I looked for the strain along [110] under uniaxial stress that brings the band gap of PbTiO3 (P4mm) to 1.57 eV, within 0.01 eV, using PBEsol in FLEUR MaX-R8.1. We can only run at 0, +1.5, +3 and +4.5 %, which means the closest match among those is the best we can report.

The first run, at 0 %, gives 1.66 eV. That first value was too high, and because it came from the setting at the edge of the range, there's just one direction left to try. +3 % came next and gave 1.62 eV. The value moved towards the target without reaching it, so +4.5 %, further along, is next. It comes out at 1.57 eV. This one is inside the tolerance, which ends the search.